### Mean nearest-neighbour distance of MnCo2 (CdI2 type) as a function of pressure

The aim is to find the pressure at which MnCo2 (CdI2 type) has a mean nearest-neighbour distance of 2.3957 Å, within 0.0008 Å. The mean nearest-neighbour distance is calculated with PBEsol in Quantum ESPRESSO. The available settings are limited to 0, 2.5, 5 and 7.5 GPa.

A first calculation at 0 GPa gives 2.4011 Å. It is known that pressure usually brings the atoms closer together. With the value so far too high, the search moves to 2.5 GPa, which yields 2.3954 Å. This meets the target of 2.3957 Å within the tolerance, and no further runs are needed. Interpolating between the runs gives about 2.37 GPa for exactly 2.3957 Å.